Calculations with HSE06@PBE in GPAW, one candidate at a time, should find which of 12 crystals that contain gallium has a minimum direct gap of 3.7 eV within 0.2 eV. Before these calculations, the crystal structures were relaxed with PBEsol.

We start from the mean atomic mass of each candidate, which the table gives:

```
candidate    structure  mean atomic mass (u)
Ga3AlN4             Pm                    37
Ga4As3P             Cm                    67
ZnGa2Se2S2          C2                    61
YGa4BN6           P3m1                    39
Ga6AsN5           P31m                    47
Ga3AlN4          I-42m                    37
Al2GaF9         P4/mmm                    25
Li3Al2GaO6        C2/m                    20
Y2GaAsN4            Pm                    47
Al7Ga2As6P3         Cm                    48
YAl4GaN6            Cm                    29
Ga2AsP          Pmn2_1                    61
```

Earlier results for crystals that contain gallium guide the search. In these crystals, the minimum direct gap is mostly smaller when the mean atomic mass is higher.

The search starts with Li3Al2GaO6, whose minimum direct gap comes out as 7.3 eV.

Too high, so we pick a crystal with a higher mean atomic mass, namely Ga6AsN5 at 47 u. It yields 2.0 eV.

Since the value is too low, we choose Ga3AlN4 (I-42m), with a lower mean atomic mass of 37 u. The calculation gives 3.6 eV.

With this result, the search has found the crystal it needs.